## Tuning the volume per atom of W5Mo2 (Fmmm) by biaxial strain in the (100) plane

Calculations (SevenNet-0, SevenNet) are used to find at which biaxial strain in the (100) plane the volume per atom of W5Mo2 (Fmmm) equals 16.38 Å³, to within 0.01 Å³. No settings other than 0, +0.75, +1.5 and +2.25 % can be run.

At 0 %, 16.18 Å³ is obtained.

Result so far: too low. It is known that stretching a crystal usually gives it more volume. Accordingly, +1.5 % was run next and gave 16.31 Å³.

A straight line through the last two runs reaches the target at about +2.31 %. The nearest available setting, +2.25 %, gives 16.38 Å³.

The value is within the tolerance, and the search was stopped here, after three runs.

The runs described above are tabulated below in order of execution.

| strain (%) | volume per atom (Å³) |
|---|---|
| 0 | 16.18 |
| 1.5 | 16.31 |
| 2.25 | 16.38 |